The search looks among 13 crystals that contain lithium for one with a transverse speed of sound of 3.68 km/s ± 0.08 km/s. Candidates are calculated one by one with PBEsol in the unnamed plane-wave code. Already available is the mean atomic mass of every candidate, as shown below.

| candidate | mean atomic mass (u) |
|---|---|
| Cs2LiGaH5F (Cm) | 36.65 |
| LiAl3As2Se2 (P-4m2) | 49.46 |
| Li2NbSbO6 (P4/m) | 32.45 |
| LiAgB2S4 (I-4) | 33.08 |
| Na2LiTaSe3S (Cm) | 62.86 |
| Ba2LiReO6 (Fm-3m) | 56.38 |
| LiMg (CsCl type) | 15.62 |
| LiAuGe (P6_3/mmc) | 92.18 |
| LiTi2 (P6_3/mmc) | 34.22 |
| BaLi5 (P6/mmm) | 28.67 |
| LiRePb2O6 (Fm-3m) | 70.35 |
| Li2ZnAl (F-43m) | 26.56 |
| Li2Al2SeS3 (C2) | 30.37 |

Earlier results for crystals that contain lithium show that those with a higher mean atomic mass mostly have a lower transverse speed of sound. This guides the choice of candidates.

1. Candidate 1, LiTi2, yields 2.77 km/s.
2. To bring the value up, LiMg is chosen for its lower mean atomic mass of 15.62 u. It yields 3.64 km/s.

The search therefore ends: this is the crystal sought.